# Target maximum zone-centre phonon frequency without LO shift: a search over crystals that contain copper

We searched 12 crystals that contain copper for a maximum zone-centre phonon frequency without LO shift of 267.9 cm⁻¹ within 10.0 cm⁻¹, calculating one candidate at a time with PBE in GPAW. Below are the mean nearest-neighbour distances of the candidates, as found in earlier calculations.

```
candidate    structure  mean nearest-neighbour distance (Å)
AlCuTe2          I-42d                               2.6159
Al2CuAgO4        P-6m2                               1.9437
Li3Cu       Cu3Au type                               2.7937
CuS        zinc blende                               2.2660
K2CuBiBr6        Fm-3m                               2.9238
CuAu3       Cu3Au type                               2.8737
Ga2Cu           P4/mmm                               2.5690
InCuSeS            R3m                               2.4449
CuBr          wurtzite                               2.4842
ScCuSO            Pmm2                               2.1177
CuGePF          P4/mmm                               2.2383
AlCu           WC type                               2.5987
```

Among crystals that contain copper, a larger mean nearest-neighbour distance has mostly gone with a lower maximum zone-centre phonon frequency without LO shift in earlier results. The choice follows this. Starting with Ga2Cu, the maximum zone-centre phonon frequency without LO shift comes out as 221.1 cm⁻¹. Too low. Next is CuBr, with the smaller mean nearest-neighbour distance of 2.4842 Å, giving 163.5 cm⁻¹. With CuBr, the value went the wrong way, which shows that the mean nearest-neighbour distance is not the only factor. We go on. Since the value is too low, we pick CuS with its smaller mean nearest-neighbour distance (2.2660 Å) and obtain 265.6 cm⁻¹. The target, 267.9 cm⁻¹, is met within tolerance, so the search ends with this crystal after three runs.